Calculations with PBEsol, run in VASP 6.6.1, are used to find the pressure that gives InAlN2 (P-4m2) a lattice parameter c of 4.648 Å within 0.003 Å. Runs can be carried out at the following settings only: 0, 1.5, 3 and 6 GPa.

The initial run at 0 GPa gives a value of 4.703 Å. As pressure usually shortens the lattice parameters, and the present result is too high, the setting 3 GPa lies on the appropriate side. Its run gives 4.674 Å. Drawing a straight line through the last two results places the target at about 5.7 GPa. The run is made at 6 GPa, the nearest setting, and gives 4.648 Å. This agrees with the target of 4.648 Å within the tolerance. The search stops.